Which biaxial strain in the (001) plane gives GaAlSb2 (P-4m2) a volume per atom of 28.9 Å³, within 0.1 Å³? To find out, we ran rSCAN calculations in VASP at several settings. The available settings for this search are -1.2, 0, +1.2 and +2.4 %, so the answer has to be taken from these alone.

The initial setting is 0 %, and it gives 29.2 Å³.

Because stretching a crystal usually gives it more volume, a result that is too high tells us which side of the range to try next. We therefore choose -1.2 % and obtain 28.9 Å³.

Since this matches the target of 28.9 Å³ within the tolerance, no further runs are needed.